**A wanted density for Ni2Cu3 (C2/m), reached by changing the biaxial strain in the (100) plane**

This search looks for the biaxial strain in the (100) plane that gives Ni2Cu3 (C2/m) a density of 8.81 g/cm³, within 0.01 g/cm³. All runs use EAM in LAMMPS. Calculations can be done for -0.75, 0, +0.75 and +1.5 % and for no other settings.

The search starts at 0 %, which gives 8.84 g/cm³.

Stretching a crystal usually lowers its density. The value so far is too high. So +1.5 % is tried next. It gives 8.69 g/cm³.

The target lies between the results at 0 % and +1.5 %. The next run is at +0.75 %, between the two. It gives 8.77 g/cm³.

The search ends without a match. Settings 0 % and +0.75 % bracket the target of 8.81 g/cm³. Neither is close enough. 0 % comes closest, with 8.84 g/cm³. Interpolating between the two gives about +0.32 %.